Finding the right pressure for the band gap of B2PN (Pmm2)

We looked for the pressure that brings the band gap of B2PN (Pmm2) to 0.24 eV, with a tolerance of 0.01 eV, using PBE+D3(BJ) in VASP 6.6.1. Our choice was restricted to the settings we could actually run, which were 0, 0.5, 1 and 1.5 GPa.

We started at 0.5 GPa and got 0.41 eV.

The value is above the target, but from a single run we do not know in which direction to move. A second run at 1.5 GPa gives 0.24 eV. That is within the tolerance, so the search stops here.